## The minimum direct gap of Al4Bi2O9 (Pbam) as a function of biaxial strain in the (001) plane

To pin down the biaxial strain in the (001) plane at which Al4Bi2O9 (Pbam) had a minimum direct gap of 2.61 eV, within 0.01 eV, a series of PBEsol runs was made in GPAW 26.7.0. Only a fixed set of settings was available for the simulations: -1, 0, +1 and +2 %.

The initial run was made at 0 % and gave 2.66 eV. The first value was too high. Without knowing which way to move, we ran a second calculation at +1 %, which gave 2.72 eV. Drawing a straight line through the two latest results suggested about -0.8 %. The nearest setting, -1 %, gave 2.61 eV. The value was within the tolerance of the target, which ended the search after three runs.

For reference, the runs appear below in the sequence in which they were performed.

```
strain (%)  minimum direct gap (eV)
0                              2.66
1                              2.72
-1                             2.61
```